For SiSn (Pmma), the biaxial strain in the (001) plane giving an in-plane stress of 0.722 GPa within 0.100 GPa is searched for, using PBE as implemented in the unnamed plane-wave code. The settings considered here are restricted to -1.5, -0.75, +0.75 and +1.5 %.

At +1.5 %, a value of 1.366 GPa is obtained. It is known that more stretching needs more tensile stress. With the current value too high, the calculation was therefore repeated at +0.75 %, which yielded 0.704 GPa. The target is thus reached within the tolerance, and the search was completed after two runs.